### A search of point defects in crystals that contain zirconium for a given change in volume per atom

Among 8 point defects in crystals that contain zirconium, one with a change in volume per atom of -1.284 %, within 0.080 %, is sought. Calculations use r2SCAN+D3(BJ) in VASP, one candidate per run.

The candidates and their distances to the site's neighbours, from earlier calculations:

```
candidate     crystal structure                      defect  mean distance to neighbours (Å)
ZrHfSn2Se4S4               C2/m                       25% N                           2.1007
ZrHf3Te4Se4                P3m1  Sb-doped, cell of 36 atoms                           2.8855
ZrSnTe4                   P-3m1  In-doped, cell of 24 atoms                           2.9405
ZrHfTeSe3                  P3m1  Sb-doped, cell of 24 atoms                           2.9355
ZrHfTa2Te8                 P2/m  Nb-doped, cell of 24 atoms                           2.8244
ZrTiSe4                    P2/m                      25% Bi                           3.0035
ZrHf3Se3S5                   Cm   V-doped, cell of 24 atoms                           2.4865
ZrHfTi2Se8                 P3m1                     4.17% P                           2.4310
```

Among point defects in crystals that contain zirconium, a larger distance to the site's neighbours has mostly gone with a larger change in volume per atom in earlier results. The search uses this to choose candidates.

Candidate one, In-doped ZrSnTe4, yields -0.274 %. Nb-doped ZrHfTa2Te8 follows, chosen for its smaller distance to the site's neighbours of 2.8244 Å. Result: -0.047 %. Nb-doped ZrHfTa2Te8 does not follow the rule of thumb. Its result moved away from the target, so distance to the site's neighbours alone does not decide. To bring the value down, ZrHfTi2Se8 with 4.17% P (distance to the site's neighbours 2.4310 Å, so smaller) is tried: -1.326 %. The target is met within the tolerance, and this crystal ends the search.